Finding the strain along [111] under uniaxial stress that gives PdSe2 (Pa-3) a chosen volume per atom

The question here is which strain along [111] under uniaxial stress brings the volume per atom of PdSe2 (Pa-3) to 20.39 Å³ within 0.01 Å³. It is answered with PET-MAD-S 1.6 calculations in UPET 0.3.1. At settings other than -3, -2, -1 and 0 %, no runs could be done.

We start at 0 %, which gives 20.48 Å³. Up to this point the value was too high. It is known that stretching a crystal usually gives it more volume, so the search moved to -2 % and obtained 20.37 Å³.

The runs at -2 % and 0 % enclose the target, so we continue at -1 % in between. This gives 20.42 Å³. No available setting meets the target. The results for -2 % and -1 % enclose 20.39 Å³, yet both lie outside the tolerance. Of these, -2 % comes closest with 20.37 Å³. Interpolating in a straight line gives about -1.6 % for the setting that would match.

For reference, the runs above are listed in the table below in the order they were performed.

| strain (%) | volume per atom (Å³) |
|---|---|
| 0 | 20.48 |
| -2 | 20.37 |
| -1 | 20.42 |